### Finding the strain along [100] under uniaxial stress at which Zr6CN5 (P2/m) reaches a target density

The question: at which strain along [100] under uniaxial stress does the density of Zr6CN5 (P2/m) reach 6.98 g/cm³, within 0.01 g/cm³? We answer it with r2SCAN calculations in VASP 6.6.1. Only 0, +1.2, +2.4 and +3.6 % can be used as settings.

Starting at +1.2 % gives 7.07 g/cm³. We try +2.4 % next, because the value is too high and stretching a crystal usually lowers its density. The run gives 7.03 g/cm³.

The last two runs define a straight line. It meets the target at roughly +3.9 %. At +3.6 %, the nearest setting, we get 6.98 g/cm³. The tolerance is met, and no further run is needed.

Table of runs, in the order made:

```
strain (%)  density (g/cm³)
1.2                    7.07
2.4                    7.03
3.6                    6.98
```